A target density among crystals that contain molybdenum

Among 9 crystals that contain molybdenum, the search looks for one with a density of 8.763 g/cm³, within 0.500 g/cm³. Each candidate is calculated separately with PET-OMat-S in UPET 0.3.1.

The known mean atomic mass of the candidates is as follows.

```
candidate,mean atomic mass (u)
Au7Mo (Im-3m),184.34
V2MoO8 (Cmm2),29.62
Ta2CoMo (Heusler),129.20
W5Mo (C2/m),169.19
TiNbAl5Mo (P4/mmm),46.45
Ir2WMoO8 (P-1),66.02
TaNbWMo3 (Cmm2),124.26
TaW2Mo (P4/mmm),161.15
VMoSn2O8 (Imm2),42.69
```

The choice of candidate follows a trend from earlier results for crystals that contain molybdenum: where the mean atomic mass is higher, the density is mostly higher as well. The search starts with TaNbWMo3, which gives 12.436 g/cm³. Too high. The next candidate, Ir2WMoO8, has a lower mean atomic mass of 66.02 u and gives 9.518 g/cm³. From the last two results, a linear estimate puts the target at about 50.95 u in mean atomic mass. Among those left, TiNbAl5Mo is nearest at 46.45 u, and its result is 4.805 g/cm³. The search ends without a match. Based on the results so far and the rule that guided the search, the wanted crystal should have a mean atomic mass between 46.45 u and 66.02 u, but none of the untried candidates falls in this range. The closest result came from Ir2WMoO8, with 9.518 g/cm³.